At which strain along [001] under uniaxial stress does LuVO4 (I4_1/amd) have a band gap of 3.265 eV, to within 0.005 eV? Calculations with r2SCAN+D3(BJ)-ATM+SOC in the unnamed code are used to answer this. The available settings are -1.2, 0, +1.2 and +2.4 %, and runs at settings in between are not possible.

Starting at 0 %, the calculation gives 3.326 eV. Since the value is too high and a single run gives no direction, +1.2 % is tried next, with a result of 3.293 eV. Next, +2.4 % is chosen as the setting nearest to +2.2 %, where a straight line through the last two runs meets the target. It gives 3.262 eV. Here the result falls within the tolerance around the target 3.265 eV, and the search ends.